This section searches 11 crystals that contain tin for a crystal with a Debye temperature of 203.4 K, allowing a deviation of 8.0 K. Calculations with r2SCAN in GPAW 26.7.0 are carried out for one candidate after another.

Each candidate's mean atomic mass is known beforehand and appears in the following table.

| candidate | structure | mean atomic mass (u) |
|---|---|---|
| SnC7 | P-43m | 25 |
| Zn2GeSnAs4 | I-4 | 78 |
| LiInSn | half-Heusler | 80 |
| Si3Sn | Cmcm | 51 |
| MgSnPbTe3 | P3m1 | 122 |
| Mg2Sn | antifluorite | 56 |
| Si3Sn | P3m1 | 51 |
| GeSn | P3m1 | 96 |
| SnTe | rock salt | 123 |
| Ga2CdSnAs4 | I-42m | 84 |
| GeSn | Pmma | 96 |

For crystals that contain tin, earlier results show a general trend: where the mean atomic mass is higher, the Debye temperature is mostly lower. This trend guides the choice.

The first calculation is made for Si3Sn (Cmcm) and yields 440.8 K. The result lies above the target, so the search turns to Ga2CdSnAs4, whose mean atomic mass of 84 u is higher. Its calculated value is 283.1 K. The value exceeds the target. The next choice is GeSn (P3m1), which has a higher mean atomic mass of 96 u, and the calculation gives 255.3 K. Drawing a straight line through the two most recent results points to a mean atomic mass near 118 u. Among the crystals left, MgSnPbTe3, at 122 u, is nearest, and its result is 204.1 K. This is close enough to the target of 203.4 K, and the search among the crystals ends here.